We look for the uniaxial strain along z that gives Zr (hcp) a pressure of −1.0 GPa, within 0.2 GPa. Each run is an LDA calculation in the unnamed code. Runs were possible at a fixed set of settings only. These were -3, -2.5, -2, -1, -0.5, +0.5, +1, +1.5, +2 and +3 %.

A first calculation at +2 % gives −2.1 GPa.

It is known that stretching a crystal lowers the pressure in it. With the value too low, the search turns to +1.5 %. The result there is −1.6 GPa.

Fitting a straight line to the last two runs gives about +0.90 %. So the next run is at +1 %. It gives −1.1 GPa.

The value is within the tolerance. No further runs are needed.